Exercise: the mean nearest-neighbour distance of Ti2SeS (Imm2) as a function of the biaxial strain in the (100) plane

The task in this exercise is to find the biaxial strain in the (100) plane that brings the mean nearest-neighbour distance of Ti2SeS (Imm2) to 2.520 Å, to within 0.001 Å, using PBE as implemented in Quantum ESPRESSO 7.5. Calculations are available only at the following settings: -1.5, -0.75, 0, +0.75 and +1.5 %.

The first run, at 0 %, gives 2.527 Å. Recall that stretching a crystal usually moves its atoms apart. The value so far being too high, the next run takes −0.75 %, and the result is 2.520 Å. Since this result is within the tolerance of the target, no further run is needed.